**Finding the biaxial strain in the (010) plane at which WSb2O6 (Aea2) reaches a target density**

Target: a density of 7.101 g/cm³ for WSb2O6 (Aea2), with a tolerance of 0.010 g/cm³. We vary the biaxial strain in the (010) plane and calculate each case with PBEsol in VASP. The settings we can actually compute are 0, +1.5, +3 and +4.5 %, and no others.

Run one, at +4.5 %: 6.912 g/cm³. So far the result is too low. The physics helps here: stretching a crystal usually lowers its density. Following that, we run +3 % and obtain 7.020 g/cm³.

From the last two runs, a straight line gives about +1.9 %. Closest available is +1.5 %, which gives 7.098 g/cm³. That lands within the tolerance around the target 7.101 g/cm³, and we stop.